## Setting the minimum direct gap of SiBPN4 (R3) through the biaxial strain in the (10-10) plane

Which biaxial strain in the (10-10) plane brings the minimum direct gap of SiBPN4 (R3) to 5.11 eV? We accept anything within 0.02 eV. To find out, we run r2SCAN+D4 in the unnamed plane-wave code. The catch is that runs exist for 0, +1.5, +3 and +4.5 % and for nothing in between.

Start with 0 %. The value comes out at 5.24 eV.
With the extreme setting yielding an excessive value in the first run, the remaining candidates all lie on a single side. The subsequent calculation at +1.5 % returns 5.10 eV.
That is close enough to the target. The search took two runs.